This search asks which of 15 crystals of space group P3m1 reaches a maximum zone-centre phonon frequency without LO shift of 344 cm⁻¹, with a tolerance of 20 cm⁻¹. The calculations use PET-MAD-S 1.6 in UPET 0.3.1 and treat the candidates one by one.

For each candidate we also know the volume per atom from previous calculations. These values are collected in the following table.

```
candidate,volume per atom (Å³)
Al3Ga3Sb5As,28.1
TiTaNbC3,10.9
Cd4Hg2Te3Se3,32.2
Nb4P3C,14.9
BaHg2TeC,26.9
InAlN2,12.9
Al3GaIn2N6,12.2
Ta5Ge3PbC3,18.0
TiTa2Nb3N6,10.7
NaPdPtSb,20.6
MgCdS2,24.0
Ti2MoCN2,9.9
Ga5In3P8,22.3
TaVGe,16.1
YAlIn2N4,14.9
```

A helpful pattern comes from earlier results for crystals of space group P3m1: when the volume per atom is larger, the maximum zone-centre phonon frequency without LO shift is mostly lower. We use this to decide where to look. We begin with TiTa2Nb3N6, whose maximum zone-centre phonon frequency without LO shift comes out as 771 cm⁻¹. Since the result is too high, the next candidate should have a larger volume per atom. MgCdS2, at 24.0 Å³, gives 332 cm⁻¹. So this is the crystal we were looking for, with a result close enough to 344 cm⁻¹. The search took two runs.